Task: find the biaxial strain in the (0001) plane at which the maximum zone-centre phonon frequency without LO shift of TiSnS4 (P-3m1) reaches 379 cm⁻¹, within 1 cm⁻¹. Calculations with PET-MAD-S 1.6+D3(BJ) in UPET 0.3.1 answer this. Calculations can be set up at 0, +0.8, +1.6 and +2.4 % and at no other settings.

The first run, at 0 %, gives 385 cm⁻¹. The first run already used a setting at the end of the range, and its value came out too high. That leaves only the settings on one side of it, so the next run uses +1.6 %. It gives 374 cm⁻¹.

A straight line through the last two runs reaches the target near +0.87 %. The nearest available setting, +0.8 %, gives 379 cm⁻¹. That meets the target within the tolerance. The search stops here after three runs.